Among 10 crystals that contain oxygen, I searched for one with a Young's modulus of 281.70 GPa, within 10.00 GPa. The calculations used AM05 in SIESTA, one candidate per run. The volume per atom of every candidate is already known from earlier calculations. I have listed them below.

| candidate | volume per atom (Å³) |
|---|---|
| AlInO3 (R3m) | 11.102 |
| Sr2TiSnO6 (Fm-3m) | 12.779 |
| GeO2 (rutile) | 9.700 |
| NbO (Pm-3m) | 12.288 |
| Ba2TaAlO6 (Fm-3m) | 12.659 |
| Rb3K3Cu2O2 (P-4m2) | 31.584 |
| SiO2 (rutile) | 7.904 |
| Li2TaNbO6 (R3) | 10.661 |
| Mg2SiSnO6 (Cm) | 11.923 |
| Na2NiO2 (I4/mmm) | 19.028 |

Earlier results for crystals that contain oxygen show that those with a larger volume per atom mostly have a lower Young's modulus. I used that to choose among the candidates.

1. The first candidate is Rb3K3Cu2O2. Its Young's modulus comes out as 30.90 GPa.
2. The value is too low. Next came Na2NiO2, with a smaller volume per atom of 19.028 Å³. That gives 22.37 GPa.
3. The rule of thumb doesn't hold for Na2NiO2. Its result moved away from the target, so volume per atom is not the whole story. To raise the result, we choose a smaller volume per atom. The candidate GeO2 (9.700 Å³) gives 282.96 GPa.

That settles it, after three runs in total.